The search concerned ZnCdCl4 (single layer): at which biaxial strain in its plane would its electron affinity be 4.086 eV, within 0.010 eV? It was carried out with PBE in Quantum ESPRESSO. Calculations could be performed at 0, +1, +2 and +3 %, and at these settings alone.

A first run was made at 0 %. It gave 3.921 eV. A value that was too low came from the first run, which had used the outermost setting. This left settings on a single side, and the run with +1 % that came next gave 4.002 eV. By a linear estimate through the last two points, the target lay at about +2.0 %. At +2 %, the nearest setting that could be used, the result was 4.086 eV. The result was therefore close enough to the target of 4.086 eV, and no further runs were made.